The task is to find the strain along [0001] under uniaxial stress at which InP (wurtzite) has a density of 4.509 g/cm³, within 0.006 g/cm³. I use PBE in Quantum ESPRESSO 7.5 for the calculations. For this exercise, runs are possible at 0, +1.5, +3 and +4.5 % only.

I start at 0 % and get 4.589 g/cm³.

With the value too high, I look at what we know: stretching a crystal usually lowers its density. This points me to +3 %, and that run gives 4.507 g/cm³. That is within the tolerance, which ends the search.